At which biaxial strain in the (110) plane does InAg3 (Cu3Au type) attain a density of 10.16 g/cm³, to within 0.01 g/cm³? This was determined from revTPSS calculations performed with VASP. Calculations are available only at the following settings: 0, +0.5, +1 and +1.5 %.

At 0 %, the calculation gives 10.28 g/cm³. Because stretching a crystal usually lowers its density, a value that is too high indicates on which side the target lies. The next run was therefore made at +1 % and yielded 10.15 g/cm³. The target is thus met at +1 %, where the calculation gives 10.15 g/cm³.